Screening crystals of four elements for a target formation energy

Among 9 crystals of four elements, we searched for one with a formation energy of -0.292 eV/atom, within 0.070 eV/atom, calculating one candidate at a time with CP2K at the PBE level. For each candidate, the table below gives the volume per atom obtained in earlier calculations.

| candidate | structure | volume per atom (Å³) |
|---|---|---|
| CoNiRu2Si8 | R3m | 14.14 |
| ZrSiN2O | Cc | 15.67 |
| Li2TaSbO6 | P4/m | 11.60 |
| Ga2In2SbP3 | Cm | 25.91 |
| CsK3Cd4Sb4 | P2/m | 38.18 |
| Sc2AlInN4 | R-3m | 11.17 |
| Ba3Zr2HfO9 | P4/mmm | 15.15 |
| Zr2InCoNi | Cmmm | 17.24 |
| Al4SbAsP2 | Pmm2 | 23.67 |

The choice among the candidates is guided by earlier results for crystals of four elements, in which a larger volume per atom mostly came with a higher formation energy.

Calculated first, Al4SbAsP2 has a formation energy of -0.460 eV/atom. The value lies below the target, and the next candidate, Ga2In2SbP3, has a larger volume per atom of 25.91 Å³. It yields -0.233 eV/atom. With this result, the search has found the crystal it was looking for, after two runs.